The goal is a maximum zone-centre phonon frequency without LO shift of 514.31 cm⁻¹, within 30.00 cm⁻¹, and the candidates are 11 crystals of space group R-3. Calculations with MACE-MPA-0 in MACE 0.3.16 are done for one candidate at a time. The table below lists the volume per atom of every candidate, taken from earlier calculations.

| candidate | volume per atom (Å³) |
|---|---|
| RbSn2As3O12 | 15.5 |
| La2InFeO6 | 13.4 |
| Sc3AlO6 | 11.1 |
| La2PtSnO6 | 14.2 |
| ZnPbCl6 | 26.2 |
| MgHgC2O6 | 11.0 |
| ZnGeCl6 | 23.5 |
| ZnSnCl6 | 25.2 |
| MgGeS3 | 19.4 |
| Ba2LaTaO6 | 16.6 |
| FeNiSi2O6 | 11.1 |

Among crystals of space group R-3, a larger volume per atom has mostly gone together with a lower maximum zone-centre phonon frequency without LO shift in earlier results, and the search uses this to choose the next candidate.

1. We start with La2InFeO6, which gives 549.26 cm⁻¹.
2. This is too high, so the next candidate has a larger volume per atom: La2PtSnO6, whose volume per atom is 14.2 Å³. It gives 525.99 cm⁻¹.

With this result, the search for a crystal near 514.31 cm⁻¹ is complete.